Which of 15 crystals of three elements has a formation energy of -2.71 eV/atom, to within 0.10 eV/atom? The formation energy is calculated with PBE+U in VASP, one candidate at a time.

Known in advance for every candidate is its mean atomic mass, given here.

```
candidate            mean atomic mass (u)
K3Co2F7 (Fmmm)                       30.7
EuPt2S3 (P4_12_12)                  106.4
GaFe2O4 (Imma)                       35.1
V2Cd3O7 (Cmc2_1)                     45.9
GdPt3Ge (P4/nmm)                    163.0
Cr2PbO4 (Ama2)                       53.6
MnSi2O5 (C2/c)                       23.9
Ba3Co2O5 (Immm)                      61.0
Eu12Rh6Pb (Im-3)                    139.4
Eu5Ga2B8 (P4/mbm)                    65.7
NiRhF5 (Cmcm)                        36.7
Eu5MgSb3 (P6_3/mcm)                 127.7
GdAg3Cl6 (R-3)                       69.4
Mn2Re2O7 (I4_1/amd)                  54.0
Mn2OF5 (Pc)                          27.6
```

For crystals of three elements, earlier results link a higher mean atomic mass with a higher formation energy in most cases. That trend steers the choice of candidate.

First candidate: MnSi2O5. It gives -2.87 eV/atom. Below the target, so the search moves to a higher mean atomic mass. K3Co2F7, with 30.7 u, gives -2.73 eV/atom. This crystal is the one sought. The search is complete after two runs.